The aim was to find the thickness of a film with (10-10) faces at which InN (wurtzite) attained a mean nearest-neighbour distance of 2.133 Å within 0.003 Å. Calculations were performed with PBE in the unnamed code. Only the settings 6.2, 9.3, 12.4 and 15.5 Å were available for the calculations.

We started at 15.5 Å and obtained 2.143 Å. An extreme setting was used first, and its result was too high. This left settings on one side only. Of these, 9.3 Å was calculated next, with a result of 2.117 Å.

The target lay between the results at 9.3 Å and 15.5 Å, so the next run was made at 12.4 Å, between them. It gave 2.133 Å. This value fell within the tolerance, so the search was concluded after three runs.